## On the pressure at which TiSi2 (Fddd) attains a set product of resistivity and mean free path

Target: a product of resistivity and mean free path of 12.181 ×10⁻¹⁶ Ω m² for TiSi2 (Fddd), within 0.010 ×10⁻¹⁶ Ω m², reached by adjusting the pressure. Each run is a PBEsol calculation in VASP. Runs can be performed at the following settings only: 0, 1.5, 3 and 6 GPa.

The first run is made at 3 GPa. Result: 12.098 ×10⁻¹⁶ Ω m².

The result falls short of the target. To learn the direction, a second run is made at 1.5 GPa. It gives 12.175 ×10⁻¹⁶ Ω m². The target is reached within the tolerance, and the search is stopped.